Matching a wanted volume per atom across crystals that contain aluminium

Among 15 crystals that contain aluminium, one with a volume per atom of 24.909 Å³ within 0.500 Å³ is sought. LDA calculations in CP2K 2026.2, one candidate at a time. The candidates with their known mean atomic mass:

| candidate | mean atomic mass (u) |
|---|---|
| Ti4Al2CN (P-6m2) | 33.93 |
| TiAl2 (I4_1/amd) | 33.94 |
| Al2GaSb2P (Cm) | 66.36 |
| Al5As2P2N (R3m) | 36.07 |
| ScAl4GaN6 (Cm) | 25.55 |
| Al3Ga3Sb2N4 (P3m1) | 49.14 |
| Al8Se7S (P3m1) | 50.04 |
| Al5InP6 (C222) | 36.30 |
| AlGa4InAs6 (Cm) | 72.52 |
| Al2InP3 (I-4m2) | 43.62 |
| Al2Ga2Sb3P (Amm2) | 73.71 |
| Al2GaB3P3N3 (P-62m) | 24.25 |
| Al2PN (R3m) | 24.74 |
| AlGa4Sb5 (R3m) | 91.47 |
| AlGaIn2N4 (Pm) | 47.80 |

For crystals that contain aluminium, earlier results link a higher mean atomic mass mostly to a larger volume per atom. The choice of candidates follows this. Al2PN first. Its volume per atom comes out as 14.590 Å³. Since the result falls short, the next pick has a higher mean atomic mass: Al2GaSb2P at 66.36 u, yielding 25.100 Å³. Close enough to 24.909 Å³, so this is the crystal sought.